Locating a target bulk modulus among crystals of three elements

Calculations with PBEsol in GPAW, made for one candidate at a time, are to find which of 11 crystals of three elements has a bulk modulus of 217.8 GPa, within 6.0 GPa.

The volume per atom of every candidate is known from previous calculations and is collected in the following table.

```
candidate	volume per atom (Å³)
HfGeO3 (cubic perovskite)	13.506
Ta2Al3Ni (P6_3/mmc)	14.506
Ga2SbAs (Pmn2_1)	25.722
LiAsSe2 (P4/mmm)	19.198
LiAl2Ir (Heusler)	13.543
GeCO4 (F-43m)	15.217
SrCaH4 (P4/mmm)	14.492
SrCa2F6 (I4/mmm)	14.181
AlOs2Mo (Heusler)	14.136
Si2GeO6 (Cm)	8.832
NaIrS2 (P-3m1)	17.772
```

Among crystals of three elements, a larger volume per atom has mostly gone together with a lower bulk modulus in earlier results, and the choice of candidates follows this trend.

The first candidate is GeCO4, whose bulk modulus comes out as 161.1 GPa.

Too low a result calls for a smaller volume per atom. The choice falls on HfGeO3, whose volume per atom is 13.506 Å³, and it gives 182.2 GPa.

A straight line through the last two results suggests a volume per atom near 10.619 Å³. Si2GeO6, at 8.832 Å³, is the nearest remaining candidate and yields 220.8 GPa.

The result agrees with 217.8 GPa within the tolerance, which identifies this crystal as the one sought.